Out of 13 films that contain indium we seek one whose surface energy is 0.865 J/m² to within 0.040 J/m², computing the surface energy for one candidate at a time with r2SCAN in the unnamed code. For each candidate, the table lists the mean nearest-neighbour distance obtained in earlier calculations.

\begin{tabular}{lrrr}
\hline
candidate & crystal structure & film & mean nearest-neighbour distance (Å) \\
\hline
Y2GaInN4(11-20) & R-3m & 6.7 Å & 2.101 \\
Al2In2P3N(11-20) & P3m1 & 5.8 Å & 2.252 \\
AlGaIn2P4(010) & Cm & 6.0 Å & 2.392 \\
Sc4InN5(110) & I4/mmm & 9.1 Å & 2.197 \\
AlGaIn3Sb5(11-20) & R3m & 6.8 Å & 2.743 \\
Y4InAgHg2(11-20) & R-3m & 5.2 Å & 3.038 \\
Al3InSb3As(11-20) & R3m & 13.0 Å & 2.585 \\
In2MoO6(001) & P4\_2/mnm & 4.8 Å & 1.958 \\
AlGaIn2Sb4(010) & Cm & 6.8 Å & 2.707 \\
In2CO(11-20) & P3m1 & 7.4 Å & 2.132 \\
In2O3(0001) & R-3c & 12.3 Å & 2.086 \\
Sc2InN3(010) & Immm & 4.6 Å & 2.192 \\
GaInP2(11-20) & P3m1 & 8.0 Å & 2.380 \\
\hline
\end{tabular}

A guide for the search comes from earlier results for films that contain indium. Within this group, a larger mean nearest-neighbour distance mostly goes with a lower surface energy.

1. Starting with Sc4InN5(110), the calculated surface energy is 1.243 J/m².
2. The value is too high. We move to a larger mean nearest-neighbour distance and take AlGaIn2P4(010) (2.392 Å), which gives 0.870 J/m².

This value satisfies the tolerance, and the search among the crystals stops with this one.